# Determination of the share of Nb replaced by Hf at which Nb2AsP (Cm) attains a prescribed distance to the site's neighbours

The aim is to find the share of Nb replaced by Hf that brings the distance to the site's neighbours of Nb2AsP (Cm) to 2.5651 Å, within 0.0030 Å. This is done by a sequence of calculations with PBEsol in Quantum ESPRESSO. The settings open to calculation are restricted to 0, 5.56, 8.33 and 16.67 %.

The starting point is 5.56 %, for which 2.6056 Å is found. This value is too high. Since a single run does not show in which direction to proceed, a second run is made at 8.33 %. It gives 2.6094 Å.

The value moved away from the target. A run on the other side, at 0 %, follows and yields 2.5656 Å. The tolerance is thereby met, and no further runs are needed.